Adjusting biaxial strain in the (0001) plane to reach a chosen volume per atom in TaN (NiAs type)

This search looks for the biaxial strain in the (0001) plane at which TaN (NiAs type) reaches a volume per atom of 10.013 Å³, within 0.040 Å³. I ran the calculations with r2SCAN in VASP. The available settings are limited to -4.5, -3, -1.5 and 0 %, and I have no runs at any other value.

I started at 0 % and obtained 10.796 Å³. At this point the result is too high. I know that stretching a crystal usually gives it more volume, so the next setting to try is −1.5 %. It gave 10.534 Å³. From a straight line through the last two runs I expected the target near −4.5 %. The run at −4.5 %, the nearest setting, gave 10.012 Å³. The result lies within the tolerance of the target, so no further runs are needed.